### Pressure as a control on the minimum direct gap of KMg4As2P (P4/mmm)

We sought the pressure at which the minimum direct gap of KMg4As2P (P4/mmm) reached 0.808 eV to within 0.020 eV, using PBEsol calculations in VASP 6.6.1. The available runs covered 0, 1, 2, 3 and 4 GPa and no other settings.

The first run, at 0 GPa, gave 1.186 eV.

With the first run at one end of the range and its value too high, the remaining settings all lay on one side. We ran 1 GPa next and obtained 1.050 eV.

From a straight line through the last two points, the target lay at about 2.8 GPa. The run at 3 GPa, the nearest setting, gave 0.814 eV.

It was within the tolerance, so the search stopped there.